Finding the share of Ga replaced by Al that gives Ga3InP4 (Cm) a chosen effective electron mass

For Ga3InP4 (Cm), the effective electron mass depends on the share of Ga replaced by Al. We look for the setting that gives 0.115 mₑ, within 0.010 mₑ, using PBEsol in SIESTA. These results rest on structures relaxed with PBE, which is another method than the one used here. Only a fixed set of settings can be run: 0, 33.3, 66.7 and 100 %.

At 33.3 %, the starting point, the value comes out as 0.218 mₑ. Too high. Since one run gives no direction, the next run is at 66.7 %, and it yields 0.228 mₑ.

We moved in the wrong direction. So the next run goes to the other side, to 0 %, which gives 0.109 mₑ. That is close enough to 0.115 mₑ, and we can stop here.